The mean nearest-neighbour distance of Si3GeSn2 (Imm2) is to be brought to 2.493 Å (tolerance 0.001 Å) by varying the strain along [010] under uniaxial stress. Each run uses PBEsol in GPAW 26.7.0. Available settings for the runs: -2, -1, 0, +1 and +2 %. No other values can be run.

First run at 0 %: 2.498 Å.

The value is too high. Stretching a crystal usually moves its atoms apart, so the search moves to −2 %, which gives 2.489 Å.

A linear estimate gives about −1.1 %. Run at −1 %, nearest possible: 2.493 Å.

That meets the target 2.493 Å within tolerance. Search stopped after three runs.